The biaxial strain in the (001) plane required for the volume per atom of GeSnSe4 (I-4) to reach 30.126 Å³, within a tolerance of 0.030 Å³, is located by a series of MS2 runs in GPAW. Only the settings -0.75, 0, +0.75 and +1.5 % were accessible to the calculations.

An initial run at 0 % yields 30.312 Å³. −0.75 % was tried next, because the value so far was too high and stretching a crystal usually gives it more volume. It gave 30.136 Å³. The result falls within the tolerance, and the search was terminated at this point.